# Searching among crystals of space group P4/nmm for a given maximum zone-centre phonon frequency without LO shift

Here we search 11 crystals of space group P4/nmm for a maximum zone-centre phonon frequency without LO shift of 258.85 cm⁻¹, allowing 10.00 cm⁻¹ either way. Every calculation is a SevenNet-0 run in SevenNet 0.13.0, made for one candidate before moving on.

We begin with the mean nearest-neighbour distance of each candidate, known from previous calculations and set out below.

```
candidate  mean nearest-neighbour distance (Å)
La2PN                                   2.5271
ThNi2Ge2                                2.5568
ThIr2Si2                                2.5913
CaTiBePb2                               2.7608
ScInN2                                  2.2645
NbAlC                                   2.0478
NiRuGe                                  2.4012
ThSbS                                   2.8164
YMnAs2                                  2.6554
EuPdPtAs2                               2.6709
InAuSn                                  2.9187
```

Previous results for crystals of space group P4/nmm suggest that a larger mean nearest-neighbour distance generally accompanies a lower maximum zone-centre phonon frequency without LO shift. The choice of candidate is guided by this.

For the first candidate, NiRuGe, we obtain a maximum zone-centre phonon frequency without LO shift of 287.22 cm⁻¹. Since the value is too high, we choose La2PN, with a larger mean nearest-neighbour distance of 2.5271 Å, and obtain 462.71 cm⁻¹. Against expectation, La2PN moves us away from the target, so the mean nearest-neighbour distance alone cannot guide the choice. We go on. Since the value is too high, we choose InAuSn, with a larger mean nearest-neighbour distance of 2.9187 Å, and obtain 110.62 cm⁻¹. The straight line through the last pair of results reaches the target at a mean nearest-neighbour distance of about 2.7538 Å. We therefore take CaTiBePb2, whose mean nearest-neighbour distance is 2.7608 Å, and find 432.79 cm⁻¹. A linear estimate from the last two results points to a mean nearest-neighbour distance of roughly 2.8461 Å. Among those not yet tried, ThSbS lies nearest with 2.8164 Å, and we obtain 252.23 cm⁻¹. With this result we have found the crystal sought, and the search ends.